Sought is the crystal among 8 crystals with the rock-salt structure with a Debye temperature of 240.19 K, within 10.00 K. The Debye temperature is calculated one candidate at a time with PET-OMAD-S in UPET 0.3.1.

Earlier calculations give the following values of mean nearest-neighbour distance for the candidates.

```
candidate	mean nearest-neighbour distance (Å)
NaH	2.3978
KH	2.8032
RbH	2.9666
CdSe	2.8152
BaS	3.1728
LiH	1.9831
CsH	3.1266
LaSe	3.0100
```

The choice is guided by a trend seen in earlier results for crystals with the rock-salt structure: as the mean nearest-neighbour distance rises, the Debye temperature mostly falls.

A Debye temperature of 312.88 K is obtained for KH, the first candidate. This is too high, so a crystal with a larger mean nearest-neighbour distance is taken next: RbH, with 2.9666 Å. It gives 202.24 K. From a straight line through the two latest results, a mean nearest-neighbour distance of about 2.9106 Å is expected. Of the remaining crystals, CdSe (2.8152 Å) is nearest, giving 243.80 K. This matches 240.19 K within the tolerance, so the search is concluded with this crystal.